**Screening crystals that contain selenium by effective electron mass**

I searched 15 crystals that contain selenium for an effective electron mass of 0.335 mₑ, allowing 0.010 mₑ. The calculations were made with PBE+D3(BJ) in CP2K 2026.2, one candidate after another.

Earlier calculations provide the minimum direct gap for all of the candidates, which I list here.

| candidate | structure | minimum direct gap (eV) |
|---|---|---|
| Ga2TeSe | Cm | 0.663 |
| CaCu2SnSe4 | I-42m | 0.304 |
| AlBiSe3 | R3c | 1.129 |
| Zn3Te2Se | P3m1 | 0.587 |
| Zn4Te2SeS | Pm | 0.340 |
| MgPb5Te3Se3 | P3m1 | 1.073 |
| Rb4SrSe2F2 | P4/mmm | 1.092 |
| Sn3Se2S4 | P3m1 | 1.151 |
| GaIn3TeSe3 | P3m1 | 0.324 |
| SnSeS | Cm | 0.865 |
| Ag2SnPbSe4 | I-4 | 1.042 |
| AgBiTeSe | R3m | 0.844 |
| ZnCdSe2 | P3m1 | 0.658 |
| Na4SrSe2F2 | P4/mmm | 1.446 |
| LiAlSe2 | R3m | 0.838 |

Earlier results for crystals that contain selenium show that those with a larger minimum direct gap mostly have a larger effective electron mass. I used this to guide the choice of candidates.

1. For SnSeS, the first candidate, the result was 0.356 mₑ.
2. To bring the value down, the next crystal needed a smaller minimum direct gap. I took LiAlSe2, with 0.838 eV, and the result was 0.185 mₑ.
3. The result being too low, the next candidate was AgBiTeSe, which has a larger minimum direct gap (0.844 eV). It gave 0.335 mₑ.

This is the crystal sought. The search took three runs in total.